## Finding the pressure that gives YSc2N3 (Immm) the wanted lattice parameter c

The question is at which pressure the lattice parameter c of YSc2N3 (Immm) reaches 9.6375 Å, within 0.0060 Å. I answer it with PET-OMAD-S calculations in UPET. My runs are limited to 0, 2, 4, 6 and 8 GPa.

Starting point: 0 GPa, with a result of 9.7630 Å. It is known that pressure usually shortens the lattice parameters. The value I have is too high, so I stepped to 2 GPa on the appropriate side and obtained 9.7301 Å. A linear estimate from the last two points puts the target near 7.6 GPa. I ran the closest setting, 8 GPa, and got 9.6385 Å. This is close enough to the target of 9.6375 Å, and the search ends after three runs.